Task: determine the pressure for which the lattice parameter c of ThAu2 (P6/mmm) equals 3.2647 Å to within 0.0050 Å, using AM05 calculations in VASP. The available settings are 0, 1.5, 3, 4.5 and 6 GPa. Runs cannot be performed anywhere else.

The first run, at 3 GPa, gives 3.3119 Å.
The current result is too high. Given that pressure usually shortens the lattice parameters, 4.5 GPa is the sensible next choice, and it yields 3.2868 Å.
Linearly, the target would lie at about 5.8 GPa. The closest setting available is 6 GPa. It gives 3.2625 Å.
That is close enough to the target, so we stop here.